Of 9 crystals that contain magnesium, one was sought with a band gap of 3.49 eV, within 0.10 eV. The band gap was calculated candidate by candidate, using revPBE in FLEUR. Structures used here came from an earlier relaxation with PBEsol.

Listed below is the mean atomic mass of each candidate, known in advance.

```
candidate   structure  mean atomic mass (u)
MgAu3      Cu3Au type                 153.8
MgAg3      Cu3Au type                  87.0
Mg3ZnO4          R-3m                  25.3
MgO          wurtzite                  20.2
MgPb             Pmma                 115.8
MgFePbH6        F-43m                  32.6
MgO         rock salt                  20.2
CaYMg4          P-6m2                  37.7
MgTe2            Pa-3                  93.2
```

Earlier results for crystals that contain magnesium showed that those with a higher mean atomic mass mostly had a smaller band gap. This guided the choice of candidates.

Run 1 was on MgO (rock salt). The band gap came to 4.83 eV. Above target, so the search went to MgFePbH6, whose mean atomic mass of 32.6 u is higher. Result: 0.75 eV. A linear estimate gave a mean atomic mass of about 24.3 u for the target. Among the remaining crystals, Mg3ZnO4 (25.3 u) came nearest. It gave 3.42 eV. Its result lay within the tolerance, so this was the crystal looked for. The search ended after three runs.